## Finding the strain along [11-20] under uniaxial stress that gives CaSi2 (R-3m) the wanted mean nearest-neighbour distance

The aim is to find the strain along [11-20] under uniaxial stress at which CaSi2 (R-3m) reaches a mean nearest-neighbour distance of 2.6043 Å, to within 0.0010 Å. We use PBEsol calculations, run in the unnamed plane-wave code. We can only run the calculation at -2.4, -1.2, 0, +1.2 and +2.4 %.

We start at 0 %, which gives 2.6224 Å. The value so far is too high. Since stretching a crystal usually moves its atoms apart, the next setting to try is -2.4 %, which gave 2.6038 Å. With that, the result is within the tolerance and the search is done. An interpolation between the runs suggests that exactly 2.6043 Å corresponds to about -2.34 %.